A band gap of 0.788 eV, to within 0.050 eV, is the aim of a search among 16 crystals of space group Pm that contain selenium. Candidates are calculated one at a time with LDA in VASP 6.6.1.

Earlier calculations give the following values of the formation energy for the candidates.

| candidate | formation energy (eV/atom) |
|---|---|
| Zn2InAgSe4 | -0.46 |
| MgZnCd4Se6 | -0.67 |
| MgZnCd4Se3S3 | -0.75 |
| W3MoTe5Se3 | -0.30 |
| FePdSeO | -0.56 |
| MgZnCd4SeS5 | -0.80 |
| InSb3Te5Se | -0.18 |
| Th2Se3S3 | -1.48 |
| In4Se3S | -0.50 |
| HfSnSe2S2 | -0.91 |
| Zn3BeCd4Se8 | -0.58 |
| Zn5CdHg2Se8 | -0.50 |
| Ga4Se3S | -0.58 |
| Mg3Cd4HgSe8 | -0.75 |
| ScSb3Te5Se | -0.43 |
| Zn8Cd2Te3Se4S3 | -0.58 |

It is known from earlier results for crystals of space group Pm that contain selenium that the band gap is mostly smaller when the formation energy is higher. The search is directed accordingly. In4Se3S is calculated first and yields 0.281 eV. The value lies below the target. The next candidate, MgZnCd4SeS5, has a lower formation energy (-0.80 eV/atom) and yields 1.253 eV. The last two results, joined by a straight line, suggest a formation energy of about -0.66 eV/atom. Among those left, MgZnCd4Se6 (-0.67 eV/atom) is closest, and it gives 0.774 eV. This crystal is therefore the one sought, and the search is ended.